## Finding the strain along [001] under uniaxial stress at which SnSe (rock salt) reaches a target uniaxial stress

At which strain along [001] under uniaxial stress the uniaxial stress of SnSe (rock salt) comes to 1.96 GPa, within 0.20 GPa, is settled here by calculations with PBEsol in the unnamed plane-wave code. Within this work, runs are possible at -1.5, -0.75, +0.75 and +1.5 % and at no other settings.

A first run is made at +0.75 % and gives 1.03 GPa. It is known that more stretching needs more tensile stress. With the present value too low, the next run therefore uses +1.5 %, which yields 1.98 GPa. Since this result is close enough to the target of 1.96 GPa, the search ends. Interpolating between the runs gives about +1.484 % as the setting for exactly 1.96 GPa.